Searching crystals that contain silicon for a target density

Using PBEsol in the unnamed code, candidates from 13 crystals that contain silicon are calculated one after the other until one has a density within 0.20 g/cm³ of 7.45 g/cm³. Already available for every candidate is the mean atomic mass, listed here.

```
candidate      structure  mean atomic mass (u)
PdRuSi              Amm2                 78.52
VSiC2             P6_3mc                 25.76
Y3TiCd5Si6          P31m                 69.68
NbRuSi2            I-4m2                 62.54
PdPt3Si4              Cm                100.50
V3Co3Si2GeSn          Pm                 57.71
Zr4AlSiN2          P-6m2                 56.00
SiGe2SnC4     I2_12_12_1                 42.51
LaYSi2O7              C2                 36.00
Mn5Fe5Si2B4           Cm                 40.83
PdSi                Pmmn                 67.25
NbMoSiC             P3m1                 57.24
CePd2Si2          I4/mmm                 81.83
```

Previous data on crystals that contain silicon link a higher mean atomic mass to a higher density in most cases, and that steers which candidate comes next.

Starting with LaYSi2O7, the result is 4.39 g/cm³.

Too low. Next is PdSi, which has a higher mean atomic mass (67.25 u), giving 8.03 g/cm³.

A linear estimate from the last two results places the target near a mean atomic mass of 62.27 u. The closest remaining candidate is NbRuSi2 (62.54 u), which gives 7.40 g/cm³.

Found it. This crystal meets the tolerance after three runs.